Calculations with r2SCAN in the unnamed plane-wave code are used to determine the isotropic strain at which NiO (rock salt) has a minimum direct gap of 1.72 eV, within 0.01 eV. Calculations are available only at -5.72, -3.22, -0.79 and 0 %, so the question can be answered only for these settings.

A first calculation is made at 0 % and gives 1.74 eV. Because the opening run at the extreme end of the range already produced a value above the target, the search could move in one direction only. At −0.79 % the result was 1.71 eV.

That value is acceptable, and the search is complete. From interpolation between the runs, a value of exactly 1.72 eV is expected at about −0.527 %.